Biaxial strain in the (010) plane needed for a given minimum direct gap in Ba3ZrTi2O9 (Pmm2)

Target: a minimum direct gap of 4.077 eV ± 0.004 eV for Ba3ZrTi2O9 (Pmm2). Setting varied: biaxial strain in the (010) plane. Method: HSE06, run in Quantum ESPRESSO 7.5. Before these calculations, each structure was relaxed with r2SCAN. Runs are possible only at the following settings: 0, +1, +2 and +3 %.

A first run at +2 % yields 4.069 eV.

Too low. With one run the direction is unknown, so a second run is made at +3 %. It gives 4.090 eV. Neither +2 % nor +3 %, which are neighbours, gives a result within the tolerance of the target, although 4.077 eV lies between their results. The best is +2 % at 4.069 eV. Interpolating linearly gives about +2.4 % for the target.